Using the unnamed code at the r2SCAN level, we search for the biaxial strain in the plane normal to [111] at which the volume per atom of TiC (rock salt) equals 10.3 Å³ within 0.1 Å³. The available runs are restricted to settings of -2.13, 0, +1.16 and +4.44 %.

We begin at 0 %, which gives 10.1 Å³. The current value is too low. As stretching a crystal usually gives it more volume, the appropriate next setting is +1.16 %, for which the calculation returned 10.3 Å³. The result agrees with the target of 10.3 Å³ within the tolerance, which concludes the search.